Share of Si replaced by Ge required for a target volume per atom in VCo2Si2 (I4/mmm)

This record addresses the following question: at which share of Si replaced by Ge does the volume per atom of VCo2Si2 (I4/mmm) reach 12.67 Å³, within 0.06 Å³? The answer is determined by calculations with PET-OMat-S in UPET 0.3.1. Results exist for the settings 0, 25, 50, 75 and 100 % only. Intermediate settings were not computed.

Starting at 50 %, the value obtained is 13.12 Å³. The value is higher than required. A second run, at 100 %, is needed to see which way it changes, and it gives 13.76 Å³. A straight line through the last two runs reaches the target at about 15 %. The nearest available setting is 25 %, which gives 12.80 Å³. Continuing in the same direction, the calculation at 0 % gives 12.51 Å³. No setting meets the tolerance. The target of 12.67 Å³ lies between the results for the neighbouring settings 0 % and 25 %, but neither is close enough. The closer of the two is 25 %, with 12.80 Å³. A straight line between the two results reaches the target at about 14 %.